## Screening crystals of space group Pm-3m for a target bulk modulus

To find a crystal among 13 crystals of space group Pm-3m with a bulk modulus of 68.5 GPa, within 8.0 GPa, the candidates were calculated one by one with PET-OMAD-S, using UPET. Values of the mean nearest-neighbour distance for all candidates came from earlier calculations and are shown below.

```
candidate  mean nearest-neighbour distance (Å)
CaPb3S4                                  2.925
Sc3InC                                   2.438
Na4BrCl3                                 2.850
Hf3NbC4                                  2.282
Y3AlC                                    2.619
NiIr3Si8                                 2.373
Ba4SeS3                                  3.201
ZrW3N4                                   2.181
Mg4TeS3                                  2.701
ScIn3N4                                  2.306
Y4Sb3P                                   3.000
Ca4Se3O                                  2.837
Mg8SiGe3                                 2.745
```

Among crystals of space group Pm-3m, earlier results had shown that a larger mean nearest-neighbour distance was mostly accompanied by a lower bulk modulus. I used this to choose the next candidate.

1. The first candidate was CaPb3S4, whose bulk modulus came out as 54.3 GPa.
2. This was too low, so a crystal with a smaller mean nearest-neighbour distance was tried next: Na4BrCl3, with a mean nearest-neighbour distance of 2.850 Å. It gave 24.3 GPa.
3. For Na4BrCl3 the result went the wrong way, which showed that the mean nearest-neighbour distance alone did not determine the outcome. The search was nevertheless continued. Since the result was too low, the next candidate was chosen with a smaller mean nearest-neighbour distance. This was Mg4TeS3 (2.701 Å), which gave 65.3 GPa.

This crystal met the target within the tolerance, which concluded the search after three runs.